Finding the biaxial strain in the (001) plane that sets the strain normal to the plane of Ti5NbC2N2 (C2)

For Ti5NbC2N2 (C2), the biaxial strain in the (001) plane is changed until the strain normal to the plane is -0.69 %, within 0.10 %. All runs are done with PBEsol in VASP. Only the values -2, -1, +1 and +2 % can be sampled in the calculations.

We start at +2 %. The result is -1.32 %. The value so far is too low. We know that a crystal that is stretched in a plane usually gets thinner across it. The next run therefore used +1 %. It gave -0.68 %. The value is within the tolerance. No further runs are needed. The search took two runs. Interpolation between the runs gives about +1.02 % for a value of exactly -0.69 %.